# Adjusting thickness of a film with (001) faces to reach a set band gap in AlAs (Pa-3)

At which thickness of a film with (001) faces would the band gap of AlAs (Pa-3) come to 1.121 eV, within 0.040 eV? This was determined by PBEsol calculations in PySCF. Structural relaxation had been done earlier with r2SCAN, and those structures were used as input. Only the settings 3.5, 7, 10.4 and 13.9 Å were available for the runs.

A first calculation was made at 3.5 Å. The result was 1.853 eV. A value that was too high came from the first run, which had used the setting at the end of the range. The search therefore continued with 7 Å on the only side left, and this run gave 1.680 eV. Continuing in the same direction, the next run was made at 13.9 Å. The result was 1.104 eV. With the result within the tolerance around the target of 1.121 eV, the search was complete after three runs.